The target is a strain normal to the plane of -0.4 % for Co (hcp), with a tolerance of 0.1 %, and the setting to be varied is the biaxial strain in the (0001) plane. The calculations are done with PW91 in VASP 6.6.1. Only the settings -1.6, -0.8, +0.8 and +1.6 % are available for the runs.

Starting at +1.6 %, the calculation returns -0.9 %. So far the value is too low. Since a crystal that is stretched in a plane usually gets thinner across it, the next setting should lie on the side that corrects this, and +0.8 % was chosen. It gave -0.4 %. This result lies close enough to the target, so no further runs are needed.